# Selecting from crystals that contain tellurium by maximum zone-centre phonon frequency without LO shift

Which of 15 crystals that contain tellurium has a maximum zone-centre phonon frequency without LO shift of 117.74 cm⁻¹, within 10.00 cm⁻¹? The maximum zone-centre phonon frequency without LO shift is calculated for one candidate at a time with PET-OMat-S in UPET.

Already available for all candidates is the mean atomic mass, listed here.

```
candidate,mean atomic mass (u)
VTe2 (CdI2 type),102.0
GeTeO4 (Cmmm),44.0
Mn3CoTe4 (P-3m1),91.8
MgCdTe2 (P3m1),98.0
GeSn4Te5 (R-3m),118.5
GaAgTeS (Aem2),84.3
ZnPb2TeSe2 (Immm),127.6
Be4CdTe5 (I-4m2),78.6
Sn5TeSe2S2 (R-3m),94.3
Na5AgTe3 (P-62m),67.3
Ru2Sb2TeS (P2_1),100.9
Cd2PbTe3 (P3m1),135.8
AlAgTe2 (P-3m1),97.5
Mg4Hg2Te4SeS (C2),93.3
Cu2TeSe (P-6m2),83.4
```

Among crystals that contain tellurium, a higher mean atomic mass has mostly gone with a lower maximum zone-centre phonon frequency without LO shift in earlier results, and the search uses this as a guide. For AlAgTe2, the first candidate, the result is 260.68 cm⁻¹. With the value above the target, GeSn4Te5 is tried next for its higher mean atomic mass of 118.5 u. The result is 142.89 cm⁻¹. According to a straight line through the last two results, the target corresponds to a mean atomic mass near 123.0 u. ZnPb2TeSe2, whose mean atomic mass of 127.6 u is closest among those left, yields 117.91 cm⁻¹. With this crystal found, the search is complete after three runs.